Among 12 crystals that contain tin, we looked for a crystal with a maximum zone-centre phonon frequency without LO shift of 543.07 cm⁻¹, within 20.00 cm⁻¹. Each candidate was calculated separately with PBEsol in CP2K. Before the search began, we collected the mean nearest-neighbour distance of each candidate from earlier calculations, as shown in the table.

```json
[
  {"candidate": "PdSnCl6", "structure": "R-3", "mean nearest-neighbour distance (Å)": 2.434},
  {"candidate": "HfSnTe4", "structure": "Imma", "mean nearest-neighbour distance (Å)": 2.905},
  {"candidate": "LiCdPdSn", "structure": "F-43m", "mean nearest-neighbour distance (Å)": 2.845},
  {"candidate": "Ge2SnPb", "structure": "Pmm2", "mean nearest-neighbour distance (Å)": 2.653},
  {"candidate": "CdSnS2", "structure": "P4/mmm", "mean nearest-neighbour distance (Å)": 2.812},
  {"candidate": "Pt3Sn", "structure": "Cu3Au type", "mean nearest-neighbour distance (Å)": 2.857},
  {"candidate": "GeSnSe2", "structure": "R-3m", "mean nearest-neighbour distance (Å)": 2.881},
  {"candidate": "In3Sn", "structure": "I4/mmm", "mean nearest-neighbour distance (Å)": 3.310},
  {"candidate": "SnC", "structure": "zinc blende", "mean nearest-neighbour distance (Å)": 2.211},
  {"candidate": "InSn", "structure": "NiAs type", "mean nearest-neighbour distance (Å)": 3.098},
  {"candidate": "BaSnPCl", "structure": "R3m", "mean nearest-neighbour distance (Å)": 2.959},
  {"candidate": "GeSn3O8", "structure": "R-3", "mean nearest-neighbour distance (Å)": 1.999}
]
```

We used a trend seen in earlier results for crystals that contain tin: a larger mean nearest-neighbour distance mostly went with a lower maximum zone-centre phonon frequency without LO shift. HfSnTe4 was taken first, and its maximum zone-centre phonon frequency without LO shift came out at 163.99 cm⁻¹. Because the last result was too low, GeSn3O8, with a smaller mean nearest-neighbour distance of 1.999 Å, was calculated next and gave 641.89 cm⁻¹. A linear estimate based on the last two results gave a mean nearest-neighbour distance of about 2.186 Å. SnC, with 2.211 Å, came nearest of the candidates left and gave 534.84 cm⁻¹. With this result close enough to 543.07 cm⁻¹, the search among the crystals was complete.